## Finding the pressure at which AgBr (rock salt) has the desired volume per atom

For AgBr (rock salt), the pressure is sought at which the volume per atom equals 22.205 Å³ to within 0.100 Å³. The calculations use PBE in GPAW 26.7.0. Calculations are possible at 0, 1.5, 3 and 6 GPa and at no other settings.

A first run is made at 0 GPa. It gives 24.946 Å³.
As pressure lowers the volume per atom, and the present result is too high, the setting 3 GPa lies on the appropriate side. Its run gives 23.387 Å³.
Drawing a straight line through the last two results places the target at about 5.3 GPa. The run is made at 6 GPa, the nearest setting, and gives 22.274 Å³.
This value meets the tolerance, and no further runs are needed.